**Shear strain ε_xy and the energy above the undeformed crystal of PbS (rock salt)**

At which shear strain ε_xy does the energy above the undeformed crystal of PbS (rock salt) reach 2.0 meV/atom, within 0.1 meV/atom? PBE calculations in the unnamed code answer this. The answer is limited to the computed settings, which are +0.29, +0.57, +0.86, +1.14, +1.43, +1.71 and +2 %.

Starting at +0.86 %, the run gives 0.5 meV/atom. The value so far is too low. Since the energy rises as the crystal is deformed further, the next run uses +1.14 %, which gives 0.9 meV/atom. The last step went the right way but not far enough, so +1.43 % is next. It gives 1.4 meV/atom. The change was in the right direction but too small. A run further on, at +1.71 %, gives 2.0 meV/atom. This is within the tolerance of the target, and the search ends after four runs.